### Screening of crystals that contain nickel by maximum atomic spin moment

The maximum atomic spin moment was to come to 2.13 μB, within 0.10 μB, for one of 11 crystals that contain nickel. The candidates were calculated singly with PBEsol in FLEUR. For each candidate the density of states near the Fermi level was known from earlier calculations, as listed in the following table.

| candidate | DOS within 0.2 eV of the Fermi level (states/eV per atom) |
|---|---|
| FeNiPdPt (Pmmm) | 0.851 |
| CoNiPt2 (I-4m2) | 1.199 |
| Mn2Fe2Ni3Pd (P4mm) | 0.800 |
| Fe3Co3Ni2 (Pmmm) | 0.971 |
| MnFeNi3Cu3 (P-4m2) | 0.941 |
| Fe2NiPt (Pmm2) | 0.886 |
| MnNiRhGe (F-43m) | 0.797 |
| Ni2Pt (Immm) | 1.491 |
| CoNi2Pt (Cmmm) | 1.369 |
| Ni3Pt (Pmmm) | 1.575 |
| MnFeCo3Ni3 (P4mm) | 1.222 |

For crystals that contain nickel, a higher density of states near the Fermi level had mostly gone with a smaller maximum atomic spin moment in earlier results, and this was used to decide which candidate to try. The search began with Ni2Pt, which gave 0.70 μB. Too low, so the search moved to a lower density of states near the Fermi level, choosing CoNiPt2 at 1.199 states/eV per atom. It gave 1.86 μB. Being too low, the result pointed to a lower density of states near the Fermi level. Fe3Co3Ni2 (0.971 states/eV per atom) was calculated next and gave 2.57 μB. The search ended without a match. From the results so far and the rule that guided the search, the wanted crystal was expected to have a density of states near the Fermi level between 0.971 states/eV per atom and 1.199 states/eV per atom, but none of the untried candidates fell in that range. The closest result was that of CoNiPt2, at 1.86 μB.